The target is a volume per atom of 14.993 Å³ for Ba4CaZr5O15 (Cmmm), within 0.020 Å³. To find the strain along [001] under uniaxial stress that gives it, runs with PBE in the unnamed code were made. Calculations can only be run at -2, -1, 0, +1 and +2 %.

The search begins at 0 %, which gives 14.912 Å³. Because stretching a crystal usually gives it more volume, a value that is too low calls for a move toward +1 %. The run there gives 15.000 Å³. This lies within the tolerance, and the search ends here. About +0.92 % would give exactly 14.993 Å³, interpolating between the runs.